What strain along [100] under uniaxial stress brings MnCuP (P4/nmm) to the wanted uniaxial stress

We look for the strain along [100] under uniaxial stress that brings the uniaxial stress of MnCuP (P4/nmm) to 1.57 GPa, allowing a deviation of 0.30 GPa. Each run uses PBE in VASP. Runs are possible at -2.4, -1.2, +1.2 and +2.4 % and at no other setting.

At -2.4 %, the first calculation gives -3.05 GPa.

The value so far is too low. Since more stretching needs more tensile stress, the next setting to try is -1.2 %, which gives -1.54 GPa.

The linear estimate from the last two runs is about +1.3 %. The closest setting we can use is +1.2 %, and there the result is 1.53 GPa.

Since this value lies within the tolerance, no further run is needed.